## A chosen minimum direct gap for InF3 (R-3c), reached by varying the thickness of a film with (11-20) faces

We look for the thickness of a film with (11-20) faces that brings the minimum direct gap of InF3 (R-3c) to 2.757 eV (tolerance 0.040 eV), calculating with LDA in SIESTA. The structures come from an earlier relaxation with PBEsol. Calculations can be done at 5.4, 8.1, 10.8 and 13.5 Å and at no other setting.

At 10.8 Å, the result is 2.614 eV. That is too low. One run alone does not tell which way to go, so the next is at 8.1 Å. It gives 2.781 eV. That matches 2.757 eV within the tolerance, so no more runs are needed.